Exercise: the biaxial strain in the (001) plane that gives TaCu3S4 (P-43m) a chosen strain normal to the plane

At what biaxial strain in the (001) plane is the strain normal to the plane of TaCu3S4 (P-43m) equal to -0.46 %, within 0.05 %? We answer with PBEsol runs in VASP. The available settings are limited to -1.6, -0.8, +0.8 and +1.6 %.

A first run at -0.8 % yields 0.24 %.

The value is too high. We know that a crystal that is stretched in a plane usually gets thinner across it, so +0.8 % is the setting to try, and it yields -0.22 %.

The last two runs, joined by a straight line, meet the target at about +1.63 %. At +1.6 %, the nearest setting, the result is -0.44 %.

This lies within the tolerance, so the search ends after three runs.